The target is a strain normal to the plane of -1.3 % for Si5GeN8 (Pm), within 0.1 %. The setting to vary is the biaxial strain in the (001) plane. Each run uses GFN1-xTB in tblite 0.8.0. We can run the calculation at -1.5, -0.75, +0.75 and +1.5 % only.

Start at -0.75 %. The result is 0.6 %. The value so far is too high. We know that a crystal that is stretched in a plane usually gets thinner across it. So the next setting is +1.5 %. It gives -1.3 %. This meets the target -1.3 %. No further runs are needed.